Search among 11 crystals of space group P6_3/mmc for one with a longitudinal speed of sound of 3.56 km/s, with a tolerance of 0.10 km/s. The longitudinal speed of sound of each candidate is calculated in turn, with PBEsol in Quantum ESPRESSO 7.5.

Volumes per atom for each candidate, from earlier calculations:

```
candidate,volume per atom (Å³)
NaAuSe,22.6
LiTaTe2,22.0
InCuO2,13.6
ScAuO2,13.6
ScInO3,12.7
Li3P,14.3
NaTaO2,10.8
NaNbS2,17.5
NaNbSe2,20.0
NaNbO2,11.0
Hf2SN2,14.0
```

Among crystals of space group P6_3/mmc, a larger volume per atom has mostly gone with a lower longitudinal speed of sound in earlier results, so the choice is made with that in mind.

1. First candidate: NaTaO2, with a longitudinal speed of sound of 5.93 km/s.
2. Above target, so the next pick is NaNbS2, whose volume per atom, 17.5 Å³, is larger. Result: 5.99 km/s.
3. So the rule of thumb fails for NaNbS2, whose result moved away from the target. Other factors besides volume per atom are at work, and the search continues. With the value too high, NaAuSe comes next for its larger volume per atom of 22.6 Å³, and it gives 2.79 km/s.
4. The two most recent results, joined by a straight line, point to a volume per atom of roughly 21.4 Å³. LiTaTe2, with 22.0 Å³, is the nearest remaining candidate, and its calculation gave 3.56 km/s.

Close enough to 3.56 km/s. This crystal is the one, found after four runs.